You vary the pressure for GaSb (zinc blende) until its band gap comes to 0.12 eV within 0.04 eV. The calculations run in PySCF with LDA. All calculations use geometries relaxed beforehand with PBEsol. You can run the calculation only at 0, 2, 4, 6 and 8 GPa.

You start at 0 GPa and obtain 0.00 eV.

The first value is too low, and the setting behind it already lies at the edge of the range. The remaining candidates all lie on one side, and 2 GPa comes next. It yields 0.20 eV.

None of the available settings works. The results for 0 GPa and 2 GPa enclose the target of 0.12 eV, and both lie outside the tolerance. Of the two, 2 GPa comes closest with 0.20 eV. A linear estimate places the target at about 1.2 GPa.